### Matching a volume per atom within crystals of space group P3m1

This search goes through 8 crystals of space group P3m1 until one reaches a volume per atom of 24.7 Å³ within 0.2 Å³. Calculations use r2SCAN+D4 in the unnamed code, one candidate at a time.

The candidates and their known mean atomic masses are listed here.

```
candidate   mean atomic mass (u)
Al2GaSbAs2                 65.88
Zn5CdSe6                   76.09
Cd4SeS3                    78.10
GaAlP2                     39.66
Ga5InSb6                   99.50
GaAlN2                     31.18
GaAlAs2                    61.64
Ga2Ag2Se3S                 78.02
```

Among crystals of space group P3m1, a higher mean atomic mass has mostly gone with a larger volume per atom in earlier results. The search uses this to pick candidates.

1. Starting with GaAlAs2, we obtain a volume per atom of 22.6 Å³.
2. Below the target, so the search turns to a higher mean atomic mass. Al2GaSbAs2, at 65.88 u, yields 24.7 Å³.

With this result, the sought crystal is found and the search is complete.